The goal was to identify which of 12 crystals of space group I-4m2 that contain arsenic has a minimum direct gap of 2.41 eV to within 0.06 eV. For this purpose, the minimum direct gap was calculated with PBE0@PBE in GPAW, one candidate after another. Structural relaxation had been carried out separately with PBEsol before the properties were computed.

The mean atomic mass of each candidate is already known and is listed in the following table.

```
candidate,mean atomic mass (u)
Al2InSbAs2,73
AlIn2As3,80
Lu2AsPO8,49
Al2BSbAs2,56
GaIn2AsP2,73
Al2InSb2As,81
Al3Sb2As,67
Ga3AsP2,58
Al2InAs3,66
Al2InAsP2,51
AlGa2AsP2,51
AlIn2AsP2,66
```

For crystals of space group I-4m2 that contain arsenic, a higher mean atomic mass has mostly been found alongside a smaller minimum direct gap in earlier results, which informed the order in which candidates were examined.

The first candidate, Al2InSb2As, gives a minimum direct gap of 1.61 eV.

The value falls short of the target, and we therefore selected Al2InSbAs2, whose mean atomic mass of 73 u is lower. Its calculation gives 2.01 eV.

As the value lies below the target, the search continued with Al3Sb2As, which has a lower mean atomic mass of 67 u and gives 2.18 eV.

A straight line through the last two results puts the target at a mean atomic mass of about 59 u. Of those left, Ga3AsP2 comes nearest (58 u), and it gives 2.82 eV.

The value exceeds the target, and we therefore selected Al2InAs3, whose mean atomic mass of 66 u is higher. Its calculation gives 2.41 eV.

With agreement within the tolerance, this crystal is the one sought, found after five runs.